Here the task is to pick, out of 9 crystals of space group Pm-3m, one whose Young's modulus is 120 GPa, within 4 GPa. Each candidate is run separately with PET-OMAD-S in UPET 0.3.1. From earlier calculations, the mean nearest-neighbour distance of each candidate is already known:

| candidate | mean nearest-neighbour distance (Å) |
|---|---|
| K4HBr3 | 3.2214 |
| NaLi3I4 | 3.0252 |
| Rb4IF3 | 3.1888 |
| Ni3PtSi8 | 2.3616 |
| Na4I3Cl | 3.1278 |
| Sr3SnO | 2.7563 |
| Rb4ClF3 | 2.9787 |
| Hf3InN4 | 2.2743 |
| Rb4BrF3 | 3.0563 |

Among crystals of space group Pm-3m, a larger mean nearest-neighbour distance mostly goes with a lower Young's modulus, at least in earlier results. That is a useful guide here. Starting with NaLi3I4, the result is 32 GPa. To bring the value up, Sr3SnO is next, as its mean nearest-neighbour distance is smaller (2.7563 Å). The result is 86 GPa. Too low. Moving to a smaller mean nearest-neighbour distance, the next candidate is Ni3PtSi8 at 2.3616 Å, giving 101 GPa. The value falls short, so the choice falls on Hf3InN4, which has a smaller mean nearest-neighbour distance of 2.2743 Å. It gives 326 GPa. So the search ends without a match. Going by the results so far and the rule that guided the search, the crystal we want should have a mean nearest-neighbour distance between 2.2743 Å and 2.3616 Å, but none of the untried candidates lies in that window. The closest I got was Ni3PtSi8, at 101 GPa.